# Picking out one of the crystals of space group Pm by its maximum zone-centre phonon frequency without LO shift

Let's find which of 15 crystals of space group Pm reaches a maximum zone-centre phonon frequency without LO shift of 184 cm⁻¹, within 20 cm⁻¹. The maximum zone-centre phonon frequency without LO shift of each candidate comes from PET-OMAD-S in UPET, one at a time.

Each candidate's bulk modulus is already known from earlier calculations, and the table shows them.

\begin{tabular}{lr}
\hline
candidate & bulk modulus (GPa) \\
\hline
AlIn3Sb2As2 & 50 \\
Al5GaN6 & 192 \\
ZrTi3Si2Ge2 & 135 \\
Cu3Ag3Sn2 & 103 \\
PdPt3Si2Ge2 & 166 \\
Hf3NbAlSi3 & 143 \\
ZrSi7C8 & 197 \\
Pd2Pt2Si3Ge & 165 \\
HfTi2WSi4 & 165 \\
Ga2InBAs4 & 69 \\
TiPtSi2 & 153 \\
AlGa4In3N8 & 159 \\
GaIn5As6 & 54 \\
Ta5Pt3Si8 & 183 \\
Cd6Sn2TeSe7 & 59 \\
\hline
\end{tabular}

Earlier results for crystals of space group Pm show that those with a higher bulk modulus mostly have a higher maximum zone-centre phonon frequency without LO shift. That gives us a way to choose the next candidate.

We start with HfTi2WSi4, and its maximum zone-centre phonon frequency without LO shift comes out at 439 cm⁻¹.

The value is above the target, so we move to Cu3Ag3Sn2, with its lower bulk modulus of 103 GPa. It gives 191 cm⁻¹.

So this crystal is the match, and the search ends after two runs.